The aim is to find the strain along [100] under uniaxial stress at which Si4GeSn (Cm) has a mean nearest-neighbour distance of 2.4111 Å to within 0.0008 Å, using r2SCAN in VASP. The settings open to us are limited to 0, +0.8, +1.6 and +2.4 %.

We started at 0 %, which gives 2.3958 Å.

Stretching a crystal usually moves its atoms apart, as is well established. With the value too low, the search moves to +0.8 % and obtains 2.4014 Å.

Linearly, the target should lie near +2.19 %. The closest setting available is +2.4 %, and it gives 2.4111 Å.

This is close enough to 2.4111 Å, and the search ends after three runs.